Calculations in UPET with PET-OMat-S are used here. They should find the share of Ti replaced by Hf at which Ti5Ta3Si8 (Pmm2) reaches a formation energy of −0.3878 eV/atom, within 0.0030 eV/atom. Each run must use one of the listed settings. These are 0, 20, 60, 80 and 100 %.

Run one is at 0 %. It yields −0.4209 eV/atom. The first run used the setting at one end of the range. Its result was too low. Only settings on one side remain, so 20 % comes next. It gives −0.4125 eV/atom.

Next comes a linear estimate. The last two runs point to about 79 %. At 80 %, the closest setting, the result is −0.3742 eV/atom. Draw a straight line through the last two results. It hits the target at about 59 %. We run the nearest setting, 60 %, and get −0.3879 eV/atom. The result matches −0.3878 eV/atom within the tolerance. We stop here.